At which biaxial strain in the (001) plane does the volume per atom of RuO2 (rutile) reach 10.16 Å³, within 0.02 Å³? We answer this with calculations using PBEsol in VASP 6.6.1. For this question, the runs are limited to -1, 0, +1 and +2 %. Other settings cannot be computed here.

For a start, we try 0 %, which gives 10.29 Å³. So far the value is too high. Here some physics helps: stretching a crystal usually gives it more volume. Following that, we try −1 % and get 10.16 Å³. This result is within the tolerance, and we are done after two runs.